This section reports on a search among 8 crystals of space group I-4m2 that contain oxygen for one with a maximum atomic spin moment of 6.760 μB, with a tolerance of 0.300 μB. Each candidate is calculated in turn with PBE in the unnamed plane-wave code.

The mean nearest-neighbour distance of each candidate is known from earlier calculations and is listed below.

```
candidate  mean nearest-neighbour distance (Å)
LaGdV2O8                                  1.84
NbFeO4                                    1.98
TiNbO4                                    2.01
TaFeO4                                    1.99
VFeO4                                     1.89
GdErV2O8                                  1.82
ErAgSO                                    2.48
NbRuO4                                    2.01
```

For crystals of space group I-4m2 that contain oxygen, a larger mean nearest-neighbour distance has mostly been accompanied by a smaller maximum atomic spin moment in earlier results. This relation is used to direct the search.

The first candidate is TaFeO4, whose maximum atomic spin moment comes out as 3.570 μB. As the value is too low, the search moved to a smaller mean nearest-neighbour distance, taking GdErV2O8 (1.82 Å). The outcome was 6.822 μB. This crystal meets the requirement, and the search is accordingly closed.